In this part we want to find which of 9 crystals of two elements has a minimum direct gap of 0.688 eV, within 0.090 eV. The minimum direct gap is calculated for one candidate at a time with mBJ+SOC in VASP 6.6.1. Before these calculations, the crystal structures had been relaxed with PBEsol.

For every candidate the mean atomic mass is already known, and we list it here.

```
candidate    structure  mean atomic mass (u)
GaSb       zinc blende                  95.7
Li3P          P6_3/mmc                  12.9
Li3As         P6_3/mmc                  23.9
PbTe         rock salt                 167.4
PbSe         rock salt                 143.1
InSb       zinc blende                 118.3
PbS          rock salt                 119.6
SnS        zinc blende                  75.4
Ba3Si2        P4_32_12                  93.6
```

Earlier results for crystals of two elements show that those with a higher mean atomic mass mostly have a smaller minimum direct gap. We used this to guide which candidate to try.

1. The first candidate is SnS, and its minimum direct gap comes out as 1.174 eV.
2. Since this is too high, the next candidate should have a higher mean atomic mass. We chose GaSb (95.7 u) and got 0.674 eV.

This crystal fits the target of 0.688 eV, and the search ends after two runs.